## Finding the biaxial strain in the (001) plane that gives TiCo (CsCl type) a chosen mean nearest-neighbour distance

The question here is which biaxial strain in the (001) plane sets the mean nearest-neighbour distance of TiCo (CsCl type) to 2.570 Å, within 0.002 Å, and we answer it with r2SCAN calculations in VASP. The available settings are -1.5, -0.75, 0, +0.75 and +1.5 %, and no others.

The search begins at 0 %, where the result is 2.587 Å.

The value so far is too high. Since stretching a crystal usually moves its atoms apart, the next run moves to -0.75 %, which gives 2.579 Å.

The last two runs, joined by a straight line, point to about -1.59 %. At -1.5 %, the nearest available setting, the result is 2.571 Å.

The value falls within the tolerance, and the search concludes here.